Here we search among 12 crystals that contain molybdenum for a transverse speed of sound of 4.518 km/s. A result within 0.100 km/s counts as a match. We calculate the candidates one after another with PBEsol in the unnamed code.

The following table gives one value per candidate: its volume per atom, as found in earlier calculations.

| candidate | structure | volume per atom (Å³) |
|---|---|---|
| TiTa2Mo3 | P4/mmm | 16.01 |
| Al10WMo | P321 | 15.15 |
| NbWMo2 | F-43m | 15.88 |
| NbMo2 | I4/mmm | 16.00 |
| VMo2SiC4 | P3m1 | 11.65 |
| Mo4C3 | Cmmm | 10.96 |
| TiMoC2 | P4/mmm | 9.95 |
| TaW2Mo | Heusler | 15.99 |
| VMo3N4 | P-3m1 | 9.49 |
| RuW2MoC4 | Pmm2 | 10.07 |
| TaRh6Mo | P-6m2 | 14.01 |
| VMoSiC | P3m1 | 11.68 |

When we choose among the candidates, a pattern from earlier results helps. In crystals that contain molybdenum, those with a larger volume per atom mostly have a lower transverse speed of sound. The first candidate is TaW2Mo. Its transverse speed of sound comes out as 2.692 km/s. Since the value is too low, a crystal with a smaller volume per atom is chosen next. This is VMo2SiC4, with 11.65 Å³, and it gives 3.260 km/s. Too low. So the next pick has a smaller volume per atom. VMo3N4, with 9.49 Å³, gives 5.253 km/s. The last two results define a straight line, and that line meets the target at a volume per atom of about 10.29 Å³. Of the remaining candidates, RuW2MoC4, with 10.07 Å³, is the best match. It gives 4.473 km/s. This time the result is 4.473 km/s for RuW2MoC4, and that meets the target. In total we needed four runs.